We have 11 crystals that contain barium. We want one with a formation energy of −1.69 eV/atom, give or take 0.05 eV/atom. Each candidate is calculated in turn with AM05 in Quantum ESPRESSO.

For each candidate, earlier calculations provide the volume per atom. These values are collected below.

| candidate | structure | volume per atom (Å³) |
|---|---|---|
| BaCu2S2 | I4/mmm | 18.373 |
| BaGeO3 | Amm2 | 14.208 |
| BaLiP | P-6m2 | 24.779 |
| BaAg2S2 | P-3m1 | 23.023 |
| BaSiO3 | Amm2 | 13.278 |
| BaTiSe3 | P4mm | 25.192 |
| BaAg2O2 | P-3m1 | 16.852 |
| BaCaLi2Bi2 | P-3m1 | 28.822 |
| BaLiAs | P-6m2 | 26.603 |
| BaAg2Se2 | P-3m1 | 25.500 |
| BaSrPb2O6 | Imm2 | 15.393 |

Earlier results for crystals that contain barium show a trend. Those with a larger volume per atom mostly have a higher formation energy. We use this to guide the choice. We start with BaAg2S2. The result is −0.84 eV/atom. Above the target, so we move to a smaller volume per atom. BaSrPb2O6 (15.393 Å³) yields −1.69 eV/atom. This is the crystal we were looking for. Its result matches the target, −1.69 eV/atom.